# Choosing from crystals of space group Imm2 that contain phosphorus on the basis of longitudinal speed of sound

Which of 9 crystals of space group Imm2 that contain phosphorus has a longitudinal speed of sound of 5.126 km/s, within 0.070 km/s? The longitudinal speed of sound is calculated for one candidate at a time with MACE-MPA-0 in MACE. The candidates and their known mean atomic masses are listed here.

```
candidate  mean atomic mass (u)
GaIn2AsP2                    73
Ga2In3P5                     64
Ga7AsP6                      53
Ga5AsP4                      55
B3SbAsP                      43
Al3As2P                      44
Al3SbAsP                     51
GaB2P3                       31
AlGaTlP3                     66
```

In earlier results for crystals of space group Imm2 that contain phosphorus, those with a higher mean atomic mass have mostly shown a lower longitudinal speed of sound. The search makes use of this. The search begins with Al3SbAsP, which gives 5.791 km/s. With the result above the target, Ga2In3P5 follows, having a mean atomic mass of 64 u, which is higher. Its result is 5.209 km/s. A straight line through the last two results puts the target at a mean atomic mass of about 66 u. Of the candidates left, AlGaTlP3 comes nearest (66 u), and it gives 5.106 km/s. The result falls within the tolerance of the target, so this is the crystal being sought.